The search concerns Mo (bcc): which uniaxial strain along z gives a volume per atom of 16.23 Å³, within 0.20 Å³? It is carried out with PBE in the unnamed code. Only the settings -0.75, -0.19, 0 and +5.83 % can be used for runs.

The search begins at 0 %, which gives 15.79 Å³. So far the result is too low. It is known that stretching a crystal usually gives it more volume. The next setting was therefore +5.83 %, which gave 16.72 Å³. A target of 16.23 Å³ falls between the results of the adjacent settings 0 % and +5.83 %. Both miss the tolerance. The best available is 0 %, at 15.79 Å³. The target is reached at about +2.76 % on a straight line between the two results.